Biaxial strain in the (110) plane and the volume per atom of V3As (Pm-3n)

The aim of this series of runs is to find the biaxial strain in the (110) plane at which the volume per atom of V3As (Pm-3n) reaches 12.91 Å³, within 0.01 Å³. Each run is a PBEsol calculation in the unnamed plane-wave code. The settings available for runs are 0, +0.5, +1 and +1.5 %, and each run uses exactly one of them.

Starting at 0 %, the value obtained is 12.75 Å³. The value so far was too low, and since stretching a crystal usually gives it more volume, the search moved to +0.5 %, which gave 12.83 Å³. From a straight line through the previous two points, the target should lie at about +1.00 %. The run at +1 %, the closest setting available, returns 12.91 Å³. As this lies within the tolerance of the target, the search ended at this point.